Picking a crystal by its change in volume per atom from sodium-doped crystals

Which of these 9 sodium-doped crystals has a change in volume per atom of 0.54 %, within 0.05 %? We calculate the change in volume per atom for one candidate at a time, using PBEsol in the unnamed code. Here is the distance to the site's neighbours for each candidate, as found in earlier calculations:

```
candidate    crystal structure                      defect  mean distance to neighbours (Å)
LaAlO3                    R-3c  Na-doped, cell of 40 atoms                            2.726
BaCuSi2P3               P2_1/m  Na-doped, cell of 42 atoms                            3.286
InN                   wurtzite  Na-doped, cell of 48 atoms                            2.337
Hf2Ti5NbSi8               Pmm2  Na-doped, cell of 32 atoms                            2.920
AgMo2BiO8                  I-4  Na-doped, cell of 48 atoms                            2.495
InGaZnO4                   R3m  Na-doped, cell of 49 atoms                            2.367
Mg2InSbN4               Pmn2_1  Na-doped, cell of 64 atoms                            2.298
Ca2Nb2O7                 Fd-3m  Na-doped, cell of 44 atoms                            2.361
SrTiO3                  I4/mcm  Na-doped, cell of 40 atoms                            2.782
```

We can use a trend seen in earlier results for sodium-doped crystals. Those with a larger distance to the site's neighbours mostly have a smaller change in volume per atom, which tells us where to look.

Our first candidate, Na-doped SrTiO3, gives −0.14 %.

The value is below the target. We move to a smaller distance to the site's neighbours and pick Na-doped InGaZnO4, with 2.367 Å, which gives 0.17 %.

Since the result is too low, the next candidate should have a smaller distance to the site's neighbours. We take Na-doped Mg2InSbN4 (2.298 Å) and get 0.88 %.

A linear estimate based on the last two results points to a distance to the site's neighbours of about 2.331 Å. We pick Na-doped InN, whose distance to the site's neighbours of 2.337 Å is nearest among the remaining crystals, and get 0.53 %.

This is the one we were after, with the target of 0.54 % met, and the search ends after four runs.